Which strain along [11-20] under uniaxial stress gives RuMo (WC type) a Fermi velocity of 5.15 ×10⁵ m/s, within 0.01 ×10⁵ m/s? Runs with PBEsol in GPAW settle this. Restrict the search to -2, -1, 0, +1 and +2 %, since these are the only settings at which runs can be carried out.

A first calculation at 0 % yields 5.06 ×10⁵ m/s. This is too low, and one run does not show which way to go, so a second run is made at −2 %. It gives 5.19 ×10⁵ m/s. Linearly, the target would lie at about −1.4 %. The closest setting available is −1 %. It gives 5.13 ×10⁵ m/s. So no available setting reaches 5.15 ×10⁵ m/s within the tolerance: −2 % and −1 % are neighbours whose results lie on either side of it. We settle on −1 %, the closer of the two, with 5.13 ×10⁵ m/s. By linear interpolation the target corresponds to about −1.3 %.

The table below lists every run described above, in the order in which it was carried out.

| strain (%) | mean Fermi velocity (×10⁵ m/s) |
|---|---|
| 0 | 5.06 |
| −2 | 5.19 |
| −1 | 5.13 |